# Matching the band gap of GeBi2Te4 (single layer) to a goal through the biaxial strain in its plane

The question here is at which biaxial strain in its plane the band gap of GeBi2Te4 (single layer) reaches 0.23 eV, within 0.01 eV. We answer it with PBE calculations in VASP. The available settings are limited to -0.5, 0, +0.5 and +1 %.

The first run, at 0 %, gives 0.32 eV.

Too high so far. To see which way the value moves, we make a second run at +1 %, which gives 0.23 eV. This lies within the tolerance around the target of 0.23 eV, and the search stops after two runs.